This entry looks for the isotropic strain at which InAs (zinc blende) has a volume per atom of 24.4 Å³, within 0.3 Å³. The runs use PBEsol in the unnamed plane-wave code. Only -4.59, 0, +1.18, +1.71 and +2.9 % can be used as settings.

The first run, at +1.71 %, gives 29.7 Å³. A value that is too high calls for a change of setting. It is known that a stretched lattice has more volume per atom. This points to +1.18 %. With +1.18 %, the value is 29.2 Å³. A straight line through the last two runs reaches the target at about -3.91 %. The nearest available setting is -4.59 %. It gives 24.5 Å³. This lies close enough to the target of 24.4 Å³. The search stops after three runs.